This search covers 10 films that contain titanium. The target work function is 3.80 eV, with a tolerance of 0.05 eV. One candidate at a time is calculated with LDA, using Quantum ESPRESSO 7.5. The mean nearest-neighbour distance of every candidate is known from earlier calculations. It is shown below.

```
candidate       crystal structure                     film  mean nearest-neighbour distance (Å)
TiSi2(001)                   Cmcm                    5.3 Å                                 2.45
TiTaWMo(010)                 Cmm2                    6.8 Å                                 2.67
ZrTiN(100)                 Pmn2_1                    4.7 Å                                 2.00
ZrTiSi4(010)                 Pmmn                    3.6 Å                                 2.45
TiNiGe(100)                  Pnma                    6.1 Å                                 2.32
Ti3Mo2Si5(010)                  –  10 Å, Mo at the surface                                 2.60
TiMo(010)                    Cmme                    9.1 Å                                 2.59
Ti2CN(11-20)                 R-3m                    8.9 Å                                 2.03
TiVCN(11-20)                  R3m                    8.8 Å                                 1.97
TiB(001)                     Pnma                    6.7 Å                                 1.98
```

We use a rule from earlier results for films that contain titanium. In these crystals, the work function mostly rises with the mean nearest-neighbour distance. So a larger mean nearest-neighbour distance points to a larger work function.

The first candidate is TiMo(010). Its work function comes out at 4.81 eV. This result is too high. A crystal with a smaller mean nearest-neighbour distance is tried next. That is ZrTiN(100), with a mean nearest-neighbour distance of 2.00 Å. It gives 3.64 eV. Drawing a straight line through the two latest results gives a mean nearest-neighbour distance of about 2.08 Å. The nearest candidate left is Ti2CN(11-20), with a mean nearest-neighbour distance of 2.03 Å. Its result is 3.97 eV. The closest result of the search was 3.64 eV, found for ZrTiN(100). By the guiding rule and the values obtained, the wanted mean nearest-neighbour distance lies between 2.00 Å and 2.03 Å. None of the untried candidates reaches that range. The search ends at this point.